**Tuning the Young's modulus of LuB2 (P6/mmm) through the share of Lu replaced by Zr**

Using VASP with PBEsol, runs at several settings were made to find the share of Lu replaced by Zr at which the Young's modulus of LuB2 (P6/mmm) is 465 GPa, within 7 GPa. Only the settings 0, 33.3, 66.7 and 100 % were available for the runs.

The search begins at 0 %, where the result is 416 GPa. A value below the target was obtained in the first run, which used a setting at one end of the range. The search is therefore continued on the one remaining side, with 66.7 %. The result is 514 GPa. A linear estimate from the last two runs puts the target near 33 %, so I chose the nearest available setting, 33.3 %, where the result is 467 GPa. This meets the target of 465 GPa within the tolerance, which brought the search to an end.

The following table brings together each of these runs, listed in the order they were done.

```
share replaced (%)  Young's modulus (GPa)
0                                     416
66.7                                  514
33.3                                  467
```